The question for W2Se3S (P-3m1) is at which pressure its band gap reaches 0.59 eV, within 0.01 eV. We answer it with PBE+D3(BJ) calculations in VASP. For this study, runs are limited to 0, 0.5, 1 and 1.5 GPa, with nothing in between.

The first run, at 0.5 GPa, gives 0.62 eV. Since the result is too high and a single run gives no direction, we add a run at 1 GPa, which gives 0.59 eV. Close enough to the target of 0.59 eV, so we are done after two runs.